# The shear modulus of crystals of space group Imma: a screening study

We search 12 crystals of space group Imma for a crystal whose shear modulus is 40.7 GPa to within 2.0 GPa. Each candidate is calculated separately with SevenNet-0, using SevenNet 0.13.0. The table below gives the mean nearest-neighbour distance for each candidate, taken from earlier calculations.

| candidate | mean nearest-neighbour distance (Å) |
|---|---|
| ZnGeSnO4 | 2.095 |
| ZnCdSnO4 | 2.088 |
| TiMnZnO4 | 2.007 |
| Sn2BiSbO7 | 2.145 |
| AlInO3 | 1.962 |
| SrCuPt | 2.887 |
| ZnCdSiO4 | 1.908 |
| SrPbO3 | 2.263 |
| CoCu2S4 | 2.257 |
| WMoSi4 | 2.606 |
| ZnCdGeO4 | 1.996 |
| TiSnSe4 | 2.605 |

Among crystals of space group Imma, a larger mean nearest-neighbour distance has mostly gone with a lower shear modulus in earlier results. This guides which candidate to try next.

We start with ZnCdSiO4, which gives 58.9 GPa. The result is too high. Going to a larger mean nearest-neighbour distance leads us to Sn2BiSbO7 (mean nearest-neighbour distance 2.145 Å), with a result of 65.5 GPa. The result for Sn2BiSbO7 moved away from the target, against the rule of thumb, so the mean nearest-neighbour distance is not the only factor. We continue the search. Because the last result is too high, the next choice is TiSnSe4, a crystal with a larger mean nearest-neighbour distance (2.605 Å). It gives 11.5 GPa. From a straight line through the two most recent results, the target corresponds to a mean nearest-neighbour distance of about 2.356 Å. The closest remaining crystal is SrPbO3 (2.263 Å), with a result of 41.9 GPa. This crystal meets the target within the tolerance, and no further candidates need to be checked.